# Finding the number of layers at which As2Se3 (C2/m) reaches the wanted electron affinity

For As2Se3 (C2/m), the aim is to find the number of layers at which the electron affinity becomes 4.494 eV, within 0.005 eV. This was done with PBE+rVV10L, using VASP 6.6.1. The crystal structures were relaxed beforehand with a different method, PBE+D3(BJ). I should say that runs are possible at 1, 2, 3 and 4 layers and at nothing in between.

The first run was at 1 layer, with a result of 4.407 eV. Next comes 2 layers, with a result of 4.454 eV. The reason for this choice is that the first run, at an end of the available settings, gave a value that was too low, which leaves only one side open. The direction was right, but the step was too small. The next run, at 4 layers, gave 4.507 eV. The target is between what 2 layers and 4 layers gave, so I chose 3 layers in between. That gave 4.491 eV. That meets the target within the tolerance, so there was no need to go further. In all, the search used four runs.